We are looking among 9 crystals of space group C2/m for one with a density of states near the Fermi level of 0.32 states/eV per atom, give or take 0.01 states/eV per atom. Candidates are calculated one by one with optB86b-vdW in VASP. All structures used here come from an earlier relaxation with r2SCAN. For reference, the known values of mean atomic mass are:

```
candidate  mean atomic mass (u)
Ta2Nb3As5                   102
WAs2                        111
Al5Ag                        40
MoP2                         53
NbWGe4                       95
WP2                          82
Nb2Mo3                       95
Ta2Nb3N5                     71
W2Mo3                       131
```

Within crystals of space group C2/m, the density of states near the Fermi level is mostly higher when the mean atomic mass is higher, based on earlier results. We lean on that here.

1. For the first candidate, W2Mo3, the density of states near the Fermi level is 0.58 states/eV per atom.
2. Since the value is too high, we try Ta2Nb3N5, which has a lower mean atomic mass of 71 u. Result: 0.36 states/eV per atom.
3. A linear estimate from the last two points lands at about 60 u for mean atomic mass. The closest remaining candidate is MoP2 (53 u), which gives 0.25 states/eV per atom.

Summary of where the search ended: after three runs, the results and the guiding rule point to a mean atomic mass between 53 u and 71 u. None of the candidates we have not yet tried sits in that window. For reference, the nearest value we found was 0.36 states/eV per atom, for Ta2Nb3N5.